# Matching a target density within a set of crystals of three elements

Which of 13 crystals of three elements has a density of 4.5 g/cm³, within 0.1 g/cm³? We calculate the density with PBEsol+D3(BJ) in GPAW, one candidate after another.

The mean atomic mass of each candidate is already known and appears in the following table.

| candidate | mean atomic mass (u) |
|---|---|
| CaMg2Sb2 (P-3m1) | 66 |
| CaCdO2 (P4/mmm) | 46 |
| AlGa2As3 (I-4m2) | 65 |
| GaIn2As3 (P3m1) | 87 |
| Zn4TeSe3 (P3m1) | 78 |
| GaInN2 (P3m1) | 53 |
| CdHgS2 (R3m) | 94 |
| Al2SeS (P6_3mc) | 41 |
| BaSr2Hg3 (P-3m1) | 152 |
| ZnSnAs2 (I-42d) | 83 |
| GeSiC2 (P-4m2) | 31 |
| AlHO2 (Pmmn) | 15 |
| MgHgS2 (R3m) | 72 |

Earlier results establish a rule that holds for crystals of three elements: the mean atomic mass and the density mostly rise together. This rule steers the search.

The search starts at GaInN2, whose density is 6.6 g/cm³. We continue with AlHO2, whose mean atomic mass is lower at 15 u, because the last result is too high. This yields 3.2 g/cm³. A straight line through the last two results crosses the target at a mean atomic mass near 30 u. We therefore calculate GeSiC2, whose mean atomic mass of 31 u is closest, and get 4.7 g/cm³. None of the untried candidates has a mean atomic mass between 15 u and 31 u, the range in which the results so far and the search rule place the wanted crystal. The search therefore ends after three runs without finding it. The closest value belongs to GeSiC2, at 4.7 g/cm³.